**Search over pressure for a target shortest interatomic distance in TiSi2 (Fddd)**

Task: find the pressure at which the shortest interatomic distance of TiSi2 (Fddd) reaches 2.332 Å, within 0.010 Å. Calculations use PBE in the unnamed plane-wave code. No settings other than -2, -1, 0, 3, 7, 15, 50, 75 and 100 GPa can be run.

Starting at 0 GPa, the result is 2.535 Å. The result so far is too high, and pressure usually brings the atoms closer together. On that basis the search continues with 3 GPa, which returns 2.520 Å. A straight line through the two latest points meets the target near 40.6 GPa, so 50 GPa is chosen. Result: 2.378 Å. Fitting a straight line to the last two results puts the target near 65.2 GPa. A run at 75 GPa, the nearest available setting, yields 2.331 Å. That meets the target of 2.332 Å within the set tolerance, so no further runs are needed.